At which pressure does the lattice parameter a of La3Mn3Al2C2 (P-4m2) come to 4.38 Å, within 0.01 Å? This is answered by PBEsol calculations carried out in Quantum ESPRESSO. Only 0, 4, 8 and 12 GPa are supported as settings for new runs.

The calculation at 4 GPa yields 4.43 Å. It is known that pressure usually shortens the lattice parameters. With the current value too high, 12 GPa was therefore chosen next, and 4.31 Å was obtained.

A straight line through the last two runs reaches the target at about 7.3 GPa. The nearest available setting is 8 GPa, which gives 4.37 Å. The target of 4.38 Å is thus met within the tolerance, and the search is concluded after three runs.